This record follows a search for the pressure that brings the lattice parameter a of GaIn3 (Cmmm) to 4.4888 Å, within 0.0060 Å. All runs used PBEsol in the unnamed code. Calculations are available only at the following settings: 0, 1, 2, 3 and 4 GPa.

The first run, at 0 GPa, gives 4.5505 Å. We know that pressure usually shortens the lattice parameters. With the value too high, the next run uses 1 GPa and gives 4.5200 Å.

Drawing a straight line through the last two results, we expect the target at about 2.0 GPa. The run at 2 GPa, the nearest setting we can use, gives 4.4920 Å. Since this is within the tolerance, the search is complete.